# Finding the volume per atom that gives InP (zinc blende) a chosen band gap

At which volume per atom does the band gap of InP (zinc blende) equal 1.18 eV, within 0.03 eV? Calculations with RPBE+D4 in VASP 6.6.1 settle it. The search is limited to 23.657, 24.663, 26.173 and 26.677 Å³. Runs cannot be made at any other setting.

First run: at 26.677 Å³, the value is 0.53 eV. The first run used the setting at one end of the range. Its value was too low. Only settings on one side remain. The next run uses 24.663 Å³. It gives 0.95 eV.

A linear estimate from the last two runs points to about 23.56 Å³. The closest setting that can be used is 23.657 Å³. The result there is 1.18 eV. The target is met. The search ends here, after three runs.